**The biaxial strain in the (001) plane that gives CrMoO6 (Amm2) a chosen minimum direct gap**

For CrMoO6 (Amm2), the minimum direct gap depends on biaxial strain in the (001) plane. The aim is a value of 1.955 eV, within 0.007 eV. The calculations are done with PBEsol in VASP 6.6.1. The settings at which a calculation may be performed are restricted to 0, +1.2, +2.4 and +3.6 %.

The first result is 1.998 eV. It comes from the run at 0 %. An end setting was tried first, and the value was too high. The remaining settings all lie on one side of it. Next comes +2.4 %, which gives 1.903 eV.

Draw a straight line through the last two results. It meets the target near +1.1 %. The closest setting is +1.2 %, which gives 1.954 eV. The value is close enough to the target. No further runs are needed.